### Which of the crystals that contain gadolinium has the Young's modulus we want

We're looking through 15 crystals that contain gadolinium for a Young's modulus of 126 GPa, with a tolerance of 6 GPa. The Young's modulus of each candidate is calculated with PET-OMat-S in UPET as we go. We can write down the mean nearest-neighbour distance for each candidate, since earlier calculations already give it:

```json
[
  {"candidate": "GdPt5 (P6/mmm)", "mean nearest-neighbour distance (Å)": 2.7608},
  {"candidate": "Gd3AlGe (Pm-3m)", "mean nearest-neighbour distance (Å)": 2.9319},
  {"candidate": "GdYPt2Pb2 (R3m)", "mean nearest-neighbour distance (Å)": 2.9205},
  {"candidate": "GdFePt (Imma)", "mean nearest-neighbour distance (Å)": 2.7575},
  {"candidate": "GdCoNi4 (Cmmm)", "mean nearest-neighbour distance (Å)": 2.4831},
  {"candidate": "GdScSi2 (Amm2)", "mean nearest-neighbour distance (Å)": 2.6738},
  {"candidate": "GdYSb2 (R-3m)", "mean nearest-neighbour distance (Å)": 3.1161},
  {"candidate": "GdYBi2 (R-3m)", "mean nearest-neighbour distance (Å)": 3.1824},
  {"candidate": "GdCuSb (P6_3/mmc)", "mean nearest-neighbour distance (Å)": 2.7655},
  {"candidate": "NaGdInHg (P4/nmm)", "mean nearest-neighbour distance (Å)": 3.2159},
  {"candidate": "GdNiSi (P4/nmm)", "mean nearest-neighbour distance (Å)": 2.5696},
  {"candidate": "GdV2Ge2 (I4/mmm)", "mean nearest-neighbour distance (Å)": 2.6362},
  {"candidate": "GdAlCu (P6_3/mmc)", "mean nearest-neighbour distance (Å)": 2.7543},
  {"candidate": "LaGdCo4 (F-43m)", "mean nearest-neighbour distance (Å)": 2.6951},
  {"candidate": "Gd2Fe3Ru3Si4 (P2/m)", "mean nearest-neighbour distance (Å)": 2.4902}
]
```

Going by earlier results for crystals that contain gadolinium, those whose mean nearest-neighbour distance is larger mostly have a Young's modulus that is lower. That steers the next pick. Starting with GdYBi2, we get a Young's modulus of 66 GPa. Below the target. Next is Gd3AlGe, whose mean nearest-neighbour distance is smaller at 2.9319 Å, giving 123 GPa. Here we have it: this crystal is the one we wanted.